The aim here is to find the biaxial strain in the (111) plane for which AlAs (zinc blende) has a minimum direct gap of 1.699 eV, within 0.010 eV, using PBEsol calculations in VASP 6.6.1. Runs are limited to -1, -0.5, 0, +0.5 and +1 %, and no intermediate settings are available.

The initial calculation at 0 % yields 1.896 eV.

As the result is too high and the direction of change is not yet known, a second calculation follows at -1 %. It yields 1.951 eV.

This step went in the wrong direction. A run at +0.5 %, on the other side, gives 1.795 eV.

From the last two runs, a linear estimate puts the target at roughly +1.42 %. The run at +1 %, the nearest available setting, gives 1.693 eV.

The target value is thus reached within the tolerance, and the search ends at this point.